Adjusting the biaxial strain in the (001) plane to bring Al6Cu2Ru (I4/mmm) to a target density

Aim: find the biaxial strain in the (001) plane at which Al6Cu2Ru (I4/mmm) has a density of 4.55 g/cm³ (tolerance 0.01 g/cm³). Method: PET-OMAD-S, run in UPET 0.3.1. We are restricted to -1.5, 0, +1.5 and +3 %. Any other setting cannot be run.

Run 1, at +3 %, gives 4.36 g/cm³. 0 % next, because the value is too low and stretching a crystal usually lowers its density. Result: 4.50 g/cm³. Drawing a straight line through the last two points puts the target near -1.1 %. The closest setting on offer is -1.5 %. Result: 4.55 g/cm³. That meets the target of 4.55 g/cm³ within tolerance. No further runs needed.